Using the share of Ti replaced by V to reach a target lattice parameter a for TiS2 (rutile)

Suppose we need the lattice parameter a of TiS2 (rutile) to be 5.71 Å, to within 0.01 Å. At which share of Ti replaced by V does that happen? Calculations with MACE-MPA-0 in MACE can tell us. Before you choose, check which settings are available. The calculations exist only for 0, 25, 50, 75 and 100 %.

As a first run, we take 100 %. This gives 5.65 Å. The first run already used a setting at the end of the range, and its value came out too low. That leaves only the settings on one side of it, so the next run uses 75 %. It gives 5.71 Å. Here the result matches the target of 5.71 Å within the tolerance, and the search ends.